**Finding the biaxial strain in the (11-20) plane that gives In2O3 (P3_121) a chosen density**

In this search, the setting that changes is the biaxial strain in the (11-20) plane, and the goal is a density of 7.564 g/cm³ for In2O3 (P3_121), within 0.008 g/cm³. All runs use PBEsol in VASP. Only the following settings can be computed: -1, -0.5, 0, +0.5 and +1 %.

We begin at 0 %, which gives 7.528 g/cm³. It is known that stretching a crystal usually lowers its density. Because the result obtained so far is too low, the next run uses -0.5 %, and it yields 7.568 g/cm³. This is close enough to the target of 7.564 g/cm³, so the search stops after two runs.